Finding the pressure that gives B6AsN5 (Cm) a target band gap

We search for the pressure at which the band gap of B6AsN5 (Cm) reaches 0.68 eV within 0.01 eV, computing each run with r2SCAN in VASP. Runs are possible only at 0, 4, 8 and 12 GPa, and the search therefore stays within this set.

The first run, at 0 GPa, gives 0.78 eV. With the first setting at the edge of the range and its value too high, the search has only one direction to go. It proceeds to 4 GPa, which gives 0.74 eV. We keep the direction and extend it to 8 GPa. The result is 0.68 eV. The result meets the target of 0.68 eV within the tolerance, so the search stops here.